### Selecting by ionisation energy among films that contain nitrogen

In this section I look among 11 films that contain nitrogen for one whose ionisation energy is 3.85 eV, to within 0.08 eV. Each candidate was calculated in turn with optB88-vdW, using CP2K. Before these calculations, I relaxed the structures with a different method, PBE.

Earlier calculations provide the band gap of every candidate, and I collect them here.

| candidate | crystal structure | film | band gap (eV) |
|---|---|---|---|
| Sc4AlInN6(010) | Pmmn | 9.4 Å | 1.1 |
| ScN(001) | rock salt | 9.0 Å | 0.1 |
| Sc5InN6(010) | C2/m | 14.5 Å | 0.6 |
| ZnGeN2(100) | Pna2_1 | 11.0 Å | 1.0 |
| B2PN(11-20) | P3m1 | 4.3 Å | 0.4 |
| Si3N4(0001) | P6_3/m | 5.9 Å | 2.2 |
| HfAlN2F(11-20) | P-6m2 | 6.6 Å | 0.2 |
| Ga2PN(11-20) | R3m | 3.6 Å | 2.2 |
| AlGaIn2N4(11-20) | P3m1 | 8.4 Å | 0.7 |
| Sc3InN4(11-20) | R-3m | 8.1 Å | 0.5 |
| AlGaB2N4(11-20) | P3m1 | 4.3 Å | 1.5 |

Among films that contain nitrogen, a larger band gap has mostly gone together with a higher ionisation energy in earlier results, and I let this guide my choice. For AlGaIn2N4(11-20), the first candidate, I obtain 5.59 eV. Since the value exceeds the target, the next candidate should have a smaller band gap. I chose ScN(001) (0.1 eV) and obtained 3.85 eV. This crystal is the one sought, and two runs were enough to find it.